The following question is considered: which of 11 crystals that contain gallium has a band gap of 2.9 eV, within 0.1 eV? The band gap is obtained with rSCAN in GPAW 26.7.0, one candidate after another. All calculations were performed on structures that had been relaxed with rev-vdW-DF2 beforehand.

The candidates are listed below together with their mean atomic mass, which is already known.

```
candidate	mean atomic mass (u)
GaGe2SbTe5 (P3m1)	108
AlGaBN3 (Cmcm)	25
GaInBN3 (Cmcm)	40
Ga2PCl (R3m)	51
GaSBr (Pmmn)	61
GaN (P-6m2)	42
Ga2PI (R3m)	74
Ga2Ge2O5 (P-3m1)	41
Ga2Ge2Se5 (P-3m1)	76
Ga4As (P-43m)	71
YGaBN3 (Cmcm)	35
```

The selection makes use of the observation, from earlier results for crystals that contain gallium, that a higher mean atomic mass is mostly accompanied by a smaller band gap. The search begins with YGaBN3, and its band gap is found to be 0.9 eV. The value is too low. The next candidate is therefore AlGaBN3, whose mean atomic mass is lower, at 25 u, and for which 2.9 eV is obtained. This crystal meets the target of 2.9 eV within the tolerance and is thus the one that was sought. The search required two runs.